**The effective electron mass across crystals of four elements and how to locate a target value**

Which of these 12 crystals of four elements has an effective electron mass of 0.55 mₑ, within 0.05 mₑ? We calculate the effective electron mass with PW91 in GPAW, one candidate at a time. The structures used here had already been relaxed with another method, PBE.

The table below lists the band gap of each candidate, taken from earlier calculations.

| candidate | structure | band gap (eV) |
|---|---|---|
| ZrTiSn2O6 | R3m | 2.145 |
| Al2GaInO6 | R3 | 2.983 |
| Mg3Zn4CdO8 | Pm | 1.270 |
| MgZn2Hg3S6 | P3m1 | 0.309 |
| Ca4Al6SO12 | I-43m | 3.739 |
| Zr2TiSiO8 | I-4m2 | 3.514 |
| Li16Ta2N8O | R-3 | 3.431 |
| Mg2Zn2SeS3 | Amm2 | 2.074 |
| ZrSnPb2O6 | Fm-3m | 2.467 |
| Mg3CdHg2Te6 | Pm | 0.474 |
| Zn6Te4SeS | C222 | 0.963 |
| Na2SbH2I | Pm | 0.453 |

The search is guided by a trend seen in earlier results for crystals of four elements, where a larger band gap mostly goes with a larger effective electron mass. We begin with MgZn2Hg3S6, which gives 0.07 mₑ. To bring the result up, we pick a crystal with a larger band gap, namely Mg3Zn4CdO8 at 1.270 eV. The calculation gives 0.22 mₑ. A straight line through the last two results puts the target at a band gap of about 3.384 eV. Of the candidates left, Li16Ta2N8O comes nearest, with 3.431 eV, and it gives 0.81 mₑ. Fitting a straight line through the last two points, we aim for a band gap of about 2.479 eV. That leads us to ZrSnPb2O6 (2.467 eV), which gives 0.29 mₑ. From the last two results, a straight line suggests a band gap of roughly 2.949 eV. Among the candidates still open, Al2GaInO6 is closest with 2.983 eV. It gives 0.29 mₑ. After five runs, the search ends without a match. The results so far, together with the rule that guided the search, place the wanted crystal at a band gap between 2.983 eV and 3.431 eV, but none of the untried candidates falls in that range. The closest result was that of Li16Ta2N8O, at 0.81 mₑ.